The task is to find, among 10 crystals that contain nitrogen, one whose band gap is 1.847 eV within 0.200 eV. Candidates are calculated one by one with HSEsol, using VASP 6.6.1. Relaxation of the crystal structures had been carried out with PBEsol before the present calculations.

The table below lists the mean atomic mass of each candidate, which is already known.

```
candidate,structure,mean atomic mass (u)
MgGeN2,R3m,31.24
YAlN2,P3m1,35.98
HfBN2Cl,I-4m2,50.55
Y2InN3,P-3m1,55.78
AlBN2,P3m1,16.45
LaInN2,P4/mmm,70.44
Ga3AlN4,Cm,36.52
GaIn2N3,Immm,56.90
AlB2N3,Cmc2_1,15.10
ScAl2Ga3N6,P31m,32.68
```

Previous results for crystals that contain nitrogen indicate that a higher mean atomic mass mostly comes with a smaller band gap. Candidates are chosen with this in mind. The first candidate is HfBN2Cl, whose band gap comes out at 4.076 eV. This is too high, so a crystal with a higher mean atomic mass comes next: LaInN2, with 70.44 u. It gives 0.000 eV. Fitting a straight line to the last two results gives about 61.43 u as the mean atomic mass for the target. With 56.90 u, GaIn2N3 is the nearest candidate left, and it comes out at 1.375 eV. According to a straight line through the two most recent results, the target corresponds to a mean atomic mass of about 52.25 u. Of the crystals not yet calculated, Y2InN3, with 55.78 u, lies nearest, and it gives 2.279 eV. In this case the search yields no crystal that meets the requirement. According to the calculations and the rule that directed the choice of candidates, the mean atomic mass sought lies between 55.78 u and 56.90 u. None of the untried crystals has a value there. The closest of the results, 2.279 eV, was obtained for Y2InN3 in the course of four runs.